We want the biaxial strain in the (11-20) plane that brings the volume per atom of GaCo4Ge3 (R3) to 12.284 Å³, with a tolerance of 0.020 Å³. To find it, we run calculations with CHGNet 0.3.0 in the chgnet package at several settings. Only the settings -2, -1, 0, +1 and +2 % are open to us, so we work with these.

Run one is at +2 % and yields 12.631 Å³. So far the result is too high. Here it helps that stretching a crystal usually gives it more volume. Following that, we move to +1 %, which gives 12.545 Å³. A straight line through the last two runs reaches the target at about -2.0 %. The nearest available setting is -2 %, and it gives 12.287 Å³. That is close enough to the target of 12.284 Å³, and we can stop.

To keep track of the steps, the following table gives each run in turn, starting with the first.

| strain (%) | volume per atom (Å³) |
|---|---|
| 2 | 12.631 |
| 1 | 12.545 |
| -2 | 12.287 |